Aim: find which of 17 crystals that contain mercury reaches an effective hole mass of 0.16 mₑ, give or take 0.02 mₑ. Method WC, program SIESTA 5.4.2, one crystal at a time. Earlier calculations give the following band gap for the candidates:

```
candidate,structure,band gap (eV)
ZrHgN2,R-3m,0.5
GaInHgTe4,I-4,0.3
Mg2HgTe2Se,P3m1,0.8
ZnCd2HgS4,P1,1.0
ZnCd2HgS4,Cm,1.0
Be2HgTe2Se,I-4m2,0.8
Zn3CdHgS5,R3m,0.8
Zn4Hg4Se3S5,Cm,0.6
MgHgTe2,P3m1,0.5
Ga2HgSe4,I-4,0.9
Be3HgSeS3,P3m1,1.2
Ga2HgS4,I-4,1.7
Na4HgSb2,R-3m,0.7
Zn3HgSe2S2,Amm2,0.8
ZnHgS2,P6_3mc,0.5
MgCd2HgTe4,Cm,0.8
MgHgO2,R-3m,1.7
```

My choice follows earlier results for crystals that contain mercury, in which a larger band gap mostly came with a larger effective hole mass.

First candidate: Na4HgSb2. Its effective hole mass comes out as 0.50 mₑ. Too high, so next a crystal with a smaller band gap: GaInHgTe4, at 0.3 eV. It gives 0.11 mₑ. Since the value is too low, I pick MgHgTe2, whose band gap is larger at 0.5 eV. Result: 0.15 mₑ. Done. MgHgTe2 reaches 0.15 mₑ, close enough to 0.16 mₑ, after three runs.